Which of the 10 crystals of four elements has a longitudinal speed of sound of 6.91 km/s, within 0.10 km/s, is found by calculating candidates in turn with PET-OMat-S in UPET 0.3.1. For each candidate, the volume per atom is already available from previous calculations:

```
candidate,structure,volume per atom (Å³)
HfAl2W3C2,P3m1,14.1
NaTiBrN,R3m,16.6
SmCoPF,P4/nmm,14.5
MgCo2Sn2S2,C2/m,17.8
Al2Ga3InN6,C2/m,9.9
TiNb2CN2,I4/mmm,10.9
ZnHg4Te3S2,R3m,31.4
Li2VCo3O8,R3m,9.5
Ni3Pt5Si6Ge2,Pm,14.6
Zr3CoNi4Si4,Pm,14.1
```

Within crystals of four elements, earlier results show that candidates with a larger volume per atom mostly have a lower longitudinal speed of sound. The next candidate is chosen accordingly. The first candidate is MgCo2Sn2S2. Its longitudinal speed of sound comes out at 4.24 km/s. The last result is too low, so the next candidate has a smaller volume per atom: Li2VCo3O8, with 9.5 Å³. It gives 6.84 km/s. This is the crystal that was looked for. The search took two runs.